I search for the uniaxial strain along z that gives MgS (rock salt) a pressure of 1.71 GPa (tolerance 0.20 GPa), calculating with PBE in the unnamed plane-wave code. I can only run the calculations at -3, -2.5, -2, -1, -0.5, +1.5, +2, +2.5 and +3 %.

Run 1, at +1.5 %, gives -1.03 GPa.

The value so far is too low. Since stretching a crystal lowers the pressure in it, I moved to -2 %, which gives 1.63 GPa.

That is within the tolerance. At -2 % the value is 1.63 GPa, reached after two runs.